### Selecting one of the crystals that contain nitrogen by its effective hole mass

I am looking for a crystal among 13 crystals that contain nitrogen whose effective hole mass is 0.592 mₑ, give or take 0.050 mₑ. Each candidate is calculated separately with mBJ in VASP. I did not relax the structures in this step. They had been relaxed with PBE beforehand.

For each candidate, the band gap is known from earlier calculations:

| candidate | structure | band gap (eV) |
|---|---|---|
| GaIn4N5 | R3m | 0.7 |
| GaInBN3 | P3m1 | 1.6 |
| TaNbN2 | Imm2 | 0.6 |
| AlGa4InN6 | P3m1 | 2.0 |
| Si3Ge3N8 | Imm2 | 3.4 |
| AlBPN | P3m1 | 2.3 |
| AlB2N3 | Imm2 | 4.5 |
| In6P5N | C222 | 0.8 |
| YAl2InN4 | Pm | 2.2 |
| ZnIn6SiN8 | P3m1 | 0.7 |
| YAlN2 | R-3m | 1.6 |
| Mg4Si3GeN8 | P1 | 4.8 |
| Sc2AlGaN4 | P4/mmm | 1.5 |

Among crystals that contain nitrogen, a larger band gap has mostly gone with a larger effective hole mass in earlier results, so I chose the next candidate on that basis. Starting with YAl2InN4, I obtain an effective hole mass of 1.443 mₑ. That is too high, so the next candidate should have a smaller band gap. I chose TaNbN2, whose band gap is 0.6 eV. It gives 0.209 mₑ. A linear estimate from the last two results points to a band gap near 1.1 eV. The closest remaining crystal is In6P5N, at 0.8 eV, which gives 0.214 mₑ. That is too low, so the next candidate should have a larger band gap. I chose AlGa4InN6, whose band gap is 2.0 eV. It gives 0.815 mₑ. Above the target, so next comes Sc2AlGaN4, whose band gap is smaller at 1.5 eV. It gives 0.381 mₑ. Below the target, so next comes GaInBN3, whose band gap is larger at 1.6 eV. It gives 0.577 mₑ. That is within tolerance of the target, so this is the crystal the search was for.